The question was at which pressure the volume per atom of Ti2SiGe (Pmmm) reached 13.385 Å³, within 0.090 Å³. We answered it with PET-MAD-S 1.6 calculations in UPET. Runs were possible only at 0, 5, 10 and 20 GPa.

We started at 0 GPa. The result was 15.164 Å³. So far the result was too high. It is known that pressure lowers the volume per atom. That pointed to 5 GPa as the next setting. The run gave 14.597 Å³. The linear estimate from the last two runs was about 15.7 GPa. The nearest setting we could use was 20 GPa. There the value was 13.330 Å³. The result was close enough to the target of 13.385 Å³. The search ended after three runs.